Using SIESTA 5.4.2 with AM05, a series of runs is made to locate the strain along [0001] under uniaxial stress at which the density of Ta4NbC5 (R-3m) matches 13.366 g/cm³ to within 0.009 g/cm³. The available runs are restricted to -3, -2, -1 and 0 %.

At 0 %, the starting point, the result is 13.307 g/cm³. It is known that stretching a crystal usually lowers its density. With the present value too low, the search therefore moves to -1 %, which returns 13.368 g/cm³. The result is within tolerance, which concludes the search. If the runs are interpolated, 13.366 g/cm³ itself would be reached at about -0.97 %.